Target: a static permittivity of 16.6, within 0.2. Candidates: 12 crystals that contain selenium. Method: PBE+D3(BJ) in the unnamed plane-wave code, one candidate per run.

From earlier calculations, the minimum direct gap is known for each candidate. The values are:

```
candidate  structure  minimum direct gap (eV)
ZnSe          P4/nmm                    1.560
WSeS          P6_3mc                    1.719
WTeSe         P6_3mc                    1.385
WSe2        P6_3/mmc                    1.566
SeS2              C2                    1.551
Al2SeS         P-3m1                    2.356
WMoSe4         P-6m2                    1.333
Sn2SeS3        P-3m1                    1.233
W4SeS7           R3m                    1.604
MoSe2       P6_3/mmc                    1.460
AlCuSe2         R-3m                    1.726
SiSeS           P3m1                    1.450
```

Among crystals that contain selenium, a larger minimum direct gap has mostly gone with a lower static permittivity in earlier results. The search uses this as a guide.

Run 1: W4SeS7, with a static permittivity of 12.0. Below target, so the next candidate is Sn2SeS3, with a smaller minimum direct gap of 1.233 eV. It gives 16.7. The search ends with this crystal.